# Screening crystals that contain gallium by formation energy

This search goes through 11 crystals that contain gallium, calculating one formation energy at a time with WC in SIESTA, until one comes within 0.0700 eV/atom of −1.9681 eV/atom. Earlier calculations give the mean nearest-neighbour distance for every candidate, as shown in the following table.

```
candidate,mean nearest-neighbour distance (Å)
Ga3InSb4 (R3m),2.68
Ga5InSb3P3 (Cm),2.48
Ga5InN6 (Cm),1.97
Ga4As3F3 (Cm),2.14
Ga2O3 (C2/m),1.88
GaGeBiS4 (I-4m2),2.58
Ga2O3 (R-3c),1.94
Ga2TeS (P4/mmm),2.79
AlGa2SbAs2N2 (P3m1),2.11
GaAgO2 (P3m1),1.95
Ga2In2SbAsP2 (Cm),2.49
```

Among crystals that contain gallium, earlier results suggest that the formation energy is mostly higher when the mean nearest-neighbour distance is larger. The search makes use of this trend.

The first candidate is GaAgO2, with a formation energy of −0.9501 eV/atom. That is too high. Moving to a smaller mean nearest-neighbour distance, we take Ga2O3 (C2/m), whose mean nearest-neighbour distance is 1.88 Å. Its result is −1.9984 eV/atom. This crystal is the one we were looking for, so the search ends after two runs.